### Locating a crystal of required formation energy among crystals that contain bismuth

Which of 8 crystals that contain bismuth has a formation energy of -1.35 eV/atom, within 0.03 eV/atom? The formation energy is calculated with PBE in GPAW, one candidate at a time.

Earlier calculations have already determined the mean nearest-neighbour distance of each candidate. These values are listed here.

```
candidate,mean nearest-neighbour distance (Å)
TlBiSe2 (R-3m),3.06
MnBi (NiAs type),2.87
GaGeBiS4 (I-4m2),2.59
KGe2BiP4 (I-4),2.49
BiSb (CsCl type),3.37
Pt3Bi2Se2 (I2_13),2.57
BiSbO4 (C2/c),2.03
InBi (R-3m),3.47
```

Among crystals that contain bismuth, earlier results show a common trend: the larger the mean nearest-neighbour distance, the higher the formation energy, in most cases. This trend directs the search.

The search begins with InBi, and the result is 0.07 eV/atom. Since the value exceeds the target, we turn to a crystal with a smaller mean nearest-neighbour distance, BiSbO4 (2.03 Å). Its result is -1.35 eV/atom. Since this value is within the tolerance of the target, the crystal is the one sought, found after two runs.